Task: find the pressure at which Mg3Sb2 (P-3m1) has a volume per atom of 23.96 Å³, give or take 0.09 Å³. Each run uses PBEsol in VASP 6.6.1. The available settings are 0, 1, 2, 3 and 4 GPa. No others can be run.

A first calculation at 0 GPa gives 25.81 Å³. So far the value is too high. Since pressure lowers the volume per atom, the search moves to 2 GPa. The result is 24.79 Å³. A linear estimate from the last two points puts the target near 3.6 GPa. We run at 4 GPa, the closest setting on offer, and get 23.94 Å³. This is within the tolerance, so the search ends.

All of these runs are collected in the following table. They appear in the order they were carried out.

```json
[
  {"pressure (GPa)": 0, "volume per atom (Å³)": 25.81},
  {"pressure (GPa)": 2, "volume per atom (Å³)": 24.79},
  {"pressure (GPa)": 4, "volume per atom (Å³)": 23.94}
]
```